## Searching films with (001) faces for a given ionisation energy

Among 12 films with (001) faces, one is wanted with an ionisation energy of 4.550 eV, give or take 0.090 eV. The ionisation energy comes from r2SCAN calculations in GPAW, run for one candidate at a time. The band gap of each candidate comes from earlier calculations and is collected in the following table.

```
candidate	crystal structure	film	band gap (eV)
MgSe(001)	rock salt	10.9 Å	2.72
InI(001)	Cmcm	9.3 Å	2.07
RuSe2(001)	Pa-3	12.0 Å	0.76
AlSiP3(001)	Pnma	12.1 Å	0.66
Si3Sn(001)	Cmcm	4.0 Å, H-capped	2.30
BaS(001)	rock salt	12.9 Å	2.47
SnS2(001)	Fd-3m	7.9 Å	1.35
MgZnO2(001)	I4_1/amd	10.6 Å	1.98
Na3SbS4(001)	I-43m	7.1 Å	2.69
CdO(001)	rock salt	11.8 Å	0.19
KHgSe(001)	C2/m	7.2 Å	1.23
NaF(001)	rock salt	11.4 Å	6.62
```

Earlier results for films with (001) faces show that those with a larger band gap mostly have a higher ionisation energy, which helps guide the choice.

A first calculation for Si3Sn(001) yields an ionisation energy of 5.194 eV.

That is above the target. Next comes KHgSe(001), with a smaller band gap of 1.23 eV, and it gives 3.465 eV.

A linear estimate from the last two results points to a band gap of about 1.90 eV. MgZnO2(001), at 1.98 eV, is the nearest of those left, and its result is 4.575 eV.

So this is the crystal in question, and the search stops after three runs.